Goal: find which of 8 crystals that contain gallium has a volume per atom of 30.7 Å³, within 0.8 Å³. We calculate the volume per atom one candidate at a time with r2SCAN+SOC in VASP.

For guidance we list the known mean atomic mass of each candidate:

\begin{tabular}{lr}
\hline
candidate & mean atomic mass (u) \\
\hline
GaRh (CsCl type) & 86.32 \\
GaN (rock salt) & 41.87 \\
GaP (zinc blende) & 50.35 \\
GaB2PN2 (P3m1) & 25.06 \\
GaInTe3 (R32) & 113.47 \\
GaInO3 (R32) & 46.51 \\
Sc2AlGaN4 (P4/mmm) & 30.33 \\
GaSb (zinc blende) & 95.74 \\
\hline
\end{tabular}

Among crystals that contain gallium, a higher mean atomic mass mostly goes with a larger volume per atom, according to earlier results. The search uses this to pick candidates.

The calculation for Sc2AlGaN4, our first pick, gives 10.3 Å³. We need a higher value and turn to GaInTe3, with a higher mean atomic mass of 113.47 u. It returns 30.5 Å³. This is the crystal we want, and the search ends.